Using PBE in CP2K, I calculate the band gap of one candidate at a time, looking among 15 crystals of three elements for a value of 2.3 eV within 0.1 eV. All calculations start from structures relaxed with PBEsol.

Each candidate's mean atomic mass is known in advance. The table gives it.

| candidate | structure | mean atomic mass (u) |
|---|---|---|
| Ru3OsP8 | C2/m | 61.77 |
| TaVN2 | Imm2 | 64.98 |
| SrTiO3 | P4mm | 36.70 |
| GaAuTe2 | R3m | 130.47 |
| TiPdSi2 | P2_1/m | 52.61 |
| MnCoSi | Pnma | 47.32 |
| MgSc2S4 | spinel | 34.64 |
| Zn2Cd3Pt3 | Pmm2 | 131.65 |
| Al6GaSb7 | I-4m2 | 77.42 |
| ZnSiN2 | R-3m | 30.37 |
| Si5Ge6Sn | P3m1 | 57.91 |
| Sc2GaN3 | Immm | 33.61 |
| ScAgO2 | R-3m | 46.21 |
| ZrRuN2 | R-3m | 55.08 |
| CrWS6 | P4/mmm | 53.52 |

Among crystals of three elements, a higher mean atomic mass has mostly gone with a smaller band gap in earlier results. This guides which candidate I try next. Starting with GaAuTe2, I obtain 0.0 eV. Below the target, so the next candidate should have a lower mean atomic mass. MnCoSi, at 47.32 u, gives 0.0 eV. The result is below the target. Next is ZnSiN2, whose mean atomic mass is lower at 30.37 u. It gives 2.3 eV. This is the crystal I was looking for, so the search ends here.